# A wanted density for Ni3Ge (Cu3Au type) by adjusting the biaxial strain in the (111) plane

The aim is the biaxial strain in the (111) plane at which Ni3Ge (Cu3Au type) has a density of 9.98 g/cm³, to within 0.03 g/cm³. Calculations use MS-PBEl in VASP. The choice is limited to -4.5, -3, -1.5 and 0 %, since calculations are possible at these settings and at no others.

At 0 %, the first calculation gives 9.40 g/cm³. It is known that stretching a crystal usually lowers its density. Because the current value is too low, the next run used -3 % and obtained 9.77 g/cm³. A linear estimate puts the target at roughly -4.7 %, so the next run is at -4.5 %, the closest setting. It gives 9.96 g/cm³. That result is within the tolerance, and the search stops after three runs.